To find which of 11 gallium-doped crystals has a maximum gap near the Fermi level of 2.12 eV within 0.10 eV, calculations with PBEsol in VASP were carried out candidate by candidate. Values of the distance to the site's neighbours, obtained in earlier calculations, are available for all candidates and are listed below.

| candidate | crystal structure | defect | mean distance to neighbours (Å) |
|---|---|---|---|
| ZnAl2O4 | spinel | Ga-doped, cell of 28 atoms | 1.9703 |
| Sc3AlInN5 | Cm | Ga-doped, cell of 30 atoms | 2.2002 |
| SnSiO4 | Cmmm | Ga-doped, +2% biaxial strain in the (001) plane, cell of 24 atoms | 2.0051 |
| Si5PbC6 | Cm | Ga-doped, cell of 24 atoms | 2.0323 |
| MgHgS2 | R3m | Ga-doped, +1.5% biaxial strain in the (0001) plane, cell of 28 atoms | 2.3138 |
| Si7Ge | P-43m | Ga-doped, cell of 32 atoms | 2.3787 |
| Al4SbAs3 | Cm | Ga-doped, +1.2% biaxial strain in the (10-10) plane, cell of 32 atoms | 2.5459 |
| ZnAg2GeS4 | I-4 | Ga-doped, cell of 32 atoms | 2.2718 |
| MgZnO2 | R-3m | Ga-doped, cell of 32 atoms | 2.0699 |
| Al2O3 | C2/m | Ga-doped, cell of 30 atoms | 1.9946 |
| GeN2 | Pa-3 | Ga-doped, cell of 24 atoms | 2.0544 |

Earlier results for gallium-doped crystals show that those with a larger distance to the site's neighbours mostly have a smaller maximum gap near the Fermi level. This relation was used to guide the choice of candidates. A value of 0.93 eV was obtained for the first candidate, Ga-doped Si5PbC6. As the value fell short of the target, Ga-doped ZnAl2O4, whose distance to the site's neighbours is smaller at 1.9703 Å, was calculated next and gave 3.39 eV. The two most recent results, joined by a straight line, point to a distance to the site's neighbours of roughly 2.0023 Å. Ga-doped SnSiO4, with 2.0051 Å, is the nearest remaining candidate, and its calculation gave 2.13 eV. This crystal was therefore identified as the one sought, after three runs.